## Dependence of the volume per atom of BaZrAg2Te4 (Cmm2) on strain along [010] under uniaxial stress

The aim is to find the strain along [010] under uniaxial stress at which the volume per atom of BaZrAg2Te4 (Cmm2) reaches 35.65 Å³, within 0.02 Å³. Calculations with PBE in GPAW are used to answer this. Calculations are available only at -0.5, 0, +0.5 and +1 %, so the question can be answered only for these settings.

The first run, at +1 %, gives 35.79 Å³.

As the result is too high and stretching a crystal usually gives it more volume, the search moves to +0.5 %. That run gives 35.66 Å³. In total two runs were needed, as this result falls within the tolerance.